## A search of crystals of space group Pmm2 for a given mean nearest-neighbour distance

Which of 9 crystals of space group Pmm2 has a mean nearest-neighbour distance of 2.5096 Å, within 0.0200 Å? To find out, the mean nearest-neighbour distance was calculated for one candidate after another with r2SCAN in VASP 6.6.1.

The following table lists the known mean atomic mass of each candidate.

```
candidate     mean atomic mass (u)
Ti2VWSi4                     55.36
Au12Sn3Sb                   177.60
Al5GaAs6                     54.51
MgNiPI                       60.22
Sr2TaBiO6                    66.12
NiRu3                        90.48
Cd4Hg4Te6SeS                133.04
TaWAs2                      128.66
KLaZr2O6                     45.64
```

Previous results indicate that, for crystals of space group Pmm2, those with a higher mean atomic mass tend to have a larger mean nearest-neighbour distance as well. I used this to select the candidates.

1. The calculation for Sr2TaBiO6, the first candidate, gives 2.0958 Å.
2. Since the result is too low, I moved to Cd4Hg4Te6SeS, whose mean atomic mass is higher at 133.04 u, and this gives 2.7250 Å.
3. As this is too high, a crystal with a lower mean atomic mass was needed, and NiRu3, at 90.48 u, gives 2.5801 Å.

The search therefore ended without a match. On the basis of the results so far and the rule guiding the search, the crystal being sought should have a mean atomic mass between 66.12 u and 90.48 u, yet none of the untried candidates falls within that range. The closest result was that of NiRu3, at 2.5801 Å.